Which of 13 crystals that contain antimony has an effective hole mass of 2.44 mₑ, within 0.04 mₑ? We answer this by calculating the effective hole mass with PBE+D3(BJ) in the unnamed code, one candidate after the other.

Earlier calculations give the minimum direct gap of each candidate, listed in the table below.

```
candidate     structure  minimum direct gap (eV)
LiSbO2             P3m1                    1.812
ScSbTe2S            R3m                    1.085
Sb2AsI2Cl        Pmc2_1                    0.670
MgSbSe3             R-3                    1.086
SnSb2O6              R3                    1.995
AgSbCl4            P3m1                    1.323
AgSbBr4            P3m1                    1.147
InBi2SbTe4S2         Pm                    0.550
InSb3S6             R3m                    0.433
Bi3SbS6            R-3m                    0.385
Sb4S3O3              C2                    1.838
Sb2PI2Cl         Pmc2_1                    0.699
BiSbTe2S            R3m                    0.527
```

Among crystals that contain antimony, a larger minimum direct gap has mostly gone with a larger effective hole mass in earlier results, and the search uses this to choose the next candidate.

First up is Sb2PI2Cl, with a result of 0.86 mₑ. Since the value is too low, we pick SnSb2O6, whose minimum direct gap is larger at 1.995 eV. The calculation gives 2.46 mₑ. Its result is within the tolerance, so the search stops here with this crystal as the answer.